# Matching a target density of states near the Fermi level within a set of crystals that contain tantalum

Calculations with LDA, performed in GPAW for one candidate at a time, are used to find which of 12 crystals that contain tantalum has a density of states near the Fermi level of 0.34 states/eV per atom to within 0.02 states/eV per atom. The geometries were taken from an earlier relaxation with rev-vdW-DF2. As a basis for the selection, the table lists the previously known mean atomic mass of each candidate.

\begin{tabular}{lr}
\hline
candidate & mean atomic mass (u) \\
\hline
TaSi2C3 (P3m1) & 46 \\
HfTaSe4 (P2/m) & 113 \\
TaMoTe2Se2 (P3m1) & 115 \\
TaNbTe3Se (P3m1) & 123 \\
TaSi4Ge2C3 (P3m1) & 47 \\
TaNbTe4 (P-6m2) & 131 \\
TaFeS4 (P-6m2) & 61 \\
HfTaTe4 (P2/m) & 145 \\
TaBiTe4 (P-6m2) & 150 \\
TaPtSe4 (P2/m) & 115 \\
TaWSe2S2 (P3m1) & 98 \\
TaMoS4 (Pm) & 68 \\
\hline
\end{tabular}

Among crystals that contain tantalum, a higher mean atomic mass has in earlier results mostly gone with a higher density of states near the Fermi level, and the selection is guided accordingly.

The search begins with HfTaSe4, which gives 0.37 states/eV per atom.

As the result exceeds the target, the next candidate should have a lower mean atomic mass. TaWSe2S2, at 98 u, is chosen and yields 0.44 states/eV per atom.

The result for TaWSe2S2 moved away from the target, contrary to the rule of thumb. The mean atomic mass is evidently not the only factor, and the search continues. Since the result is too high, the search moves to a lower mean atomic mass. The candidate TaMoS4, whose mean atomic mass is 68 u, gives 0.45 states/eV per atom.

The value obtained for TaMoS4 runs counter to the rule of thumb and lies further from the target. Other influences besides the mean atomic mass are thus at work, and the search goes on. Since the result is too high, the search moves to a lower mean atomic mass. The candidate TaSi4Ge2C3, whose mean atomic mass is 47 u, gives 0.38 states/eV per atom.

The value is above the target. A lower mean atomic mass is therefore sought, and TaSi2C3 (46 u) is calculated next, giving 0.34 states/eV per atom.

The search among the crystals is therefore complete, with this crystal meeting the target of 0.34 states/eV per atom.